The question is at which biaxial strain in the (001) plane the band gap of Cu2O (Pn-3m) reaches 0.263 eV, within 0.010 eV. I answer it with LDA calculations in FLEUR MaX-R8.1. The crystal structures were relaxed beforehand with PBE. I can run the calculation at 0, +1.5, +3 and +4.5 % and at no other setting.

My first setting was +1.5 %, which gives 0.388 eV. Too high. A single run gives no direction, so I added a run at +4.5 % and got 0.260 eV. This value is acceptable, and I stopped the search. By interpolation, the setting for exactly 0.263 eV is close to +4.43 %.